# Biaxial strain in the (001) plane required for a target band gap of BaTiO3 (cubic perovskite)

The biaxial strain in the (001) plane is sought at which BaTiO3 (cubic perovskite) has a band gap of 1.732 eV within 0.004 eV. Each run is a PBEsol calculation in Quantum ESPRESSO. The accessible settings are limited to -4.5, -3, -1.5 and 0 %.

Starting at 0 % gives 1.786 eV. With the first run at an extreme setting giving too high a value, the search can continue on one side only. It continues with -1.5 %, which gives 1.763 eV. By a straight line through the last two results, the target lies at about -3.5 %. Run at the nearest setting, -3 %: 1.734 eV. The result is within the tolerance, so the search stops here, after three runs.